Target: a minimum direct gap of 2.82 eV ± 0.01 eV for Si3Ge3N8 (R3). Parameter varied: strain along [0001] under uniaxial stress. Method: PBE, GPAW 26.7.0. Only the settings -0.75, 0, +0.75 and +1.5 % are available for the calculations.

The first run is made at 0 % and gives 2.94 eV.

The value exceeds the target, and one run does not show which way to go, so +1.5 % is tried next. It gives 2.82 eV. That lies within the tolerance, and no further runs are needed.